Tuning the mean nearest-neighbour distance of SiC (zinc blende) by strain along [001] under uniaxial stress

Sought: the strain along [001] under uniaxial stress at which SiC (zinc blende) has a mean nearest-neighbour distance of 1.8894 Å, within 0.0004 Å. Calculated with PBE in CP2K 2026.2. No settings other than -3, -2, -1 and 0 % are available for runs.

The first run, at 0 %, gives 1.8923 Å. The current value is too high. It is known that stretching a crystal usually moves its atoms apart. The next setting is therefore -2 %, giving 1.8864 Å.

A straight line through the last two runs reaches the target at about -1.0 %. The nearest available setting, -1 %, gives 1.8893 Å. The target is met at -1 % with 1.8893 Å, after three runs.